Finding the biaxial strain in the (0001) plane that gives MgZnSe2 (P3m1) a target volume per atom

The task is to find the biaxial strain in the (0001) plane that gives MgZnSe2 (P3m1) a volume per atom of 25.27 Å³, to within 0.02 Å³. The runs use SevenNet-l3i5 in SevenNet. Calculations are available only at the following settings: -1.5, -1, -0.5 and 0 %.

A first calculation at 0 % yields 25.44 Å³.

The value so far is too high. Since stretching a crystal usually gives it more volume, the next run moves to −0.5 %, which gives 25.27 Å³.

This lies within the tolerance of the target, so the search ends after two runs.